### Finding the shear strain between [001] and [100] that gives SrTi2PbO6 (Pmm2) a desired mean nearest-neighbour distance

We next determine the shear strain between [001] and [100] that gives SrTi2PbO6 (Pmm2) a mean nearest-neighbour distance of 1.9995 Å, within 0.0009 Å, through a series of r2SCAN calculations in the unnamed code. Runs are available at 0, +1.5, +3 and +4.5 % and at no other settings.

A first run at 0 % returns 2.0177 Å. Because the first run was already at a limit of the range and came out too high, the remaining choices all fall on one side. +1.5 % was next in line and produced 2.0098 Å. A straight line through the last two runs reaches the target at about +3.5 %. The nearest available setting is +3 %, which gives 2.0038 Å. From a straight line through the last pair of results, the target should be reached near +4.1 %. The nearest setting available to us is +4.5 %, and it yields 1.9993 Å. This is close enough to 1.9995 Å to satisfy the tolerance, and the search stops at this point.

We list the complete sequence of runs below, from first to last.

```
strain (%)  mean nearest-neighbour distance (Å)
0                                        2.0177
1.5                                      2.0098
3                                        2.0038
4.5                                      1.9993
```